# Finding the biaxial strain in the (001) plane that gives Ni2SiGe (P2_1/m) a chosen in-plane stress

The in-plane stress of Ni2SiGe (P2_1/m) is to be brought to −6.83 GPa, within 0.60 GPa, by a suitable choice of biaxial strain in the (001) plane. The calculations use PBEsol in VASP 6.6.1. Calculations can be run only at the settings -2.4, -1.2, +1.2 and +2.4 %, so the answer has to be taken from among these values.

The first run, at −1.2 %, gives −3.54 GPa. It is known that more stretching needs more tensile stress. As the value obtained so far is too high, the search moves to −2.4 %, and the result there is −7.20 GPa. Since this falls within the tolerance, the search is complete after two runs. By interpolation between the runs, the setting for exactly −6.83 GPa is about −2.28 %.